Using MS2 in VASP, we will search for the share of Hg replaced by Mg at which the volume per atom of CdHg3SeS3 (Amm2) comes to 25.735 Å³, allowing a deviation of 0.100 Å³. For this question, the allowed settings are 0, 33.3, 66.7 and 100 %. A run at any other setting is not possible.

Our first try is at 66.7 %, and it gives 24.858 Å³. This value is below the target, and one point alone does not show the direction to move. A second run at 0 % gives 26.688 Å³. From the last two runs, a linear estimate puts the target at roughly 35 %. We take 33.3 %, the nearest available setting, and obtain 25.758 Å³. That is within the tolerance of the target, so the search is finished.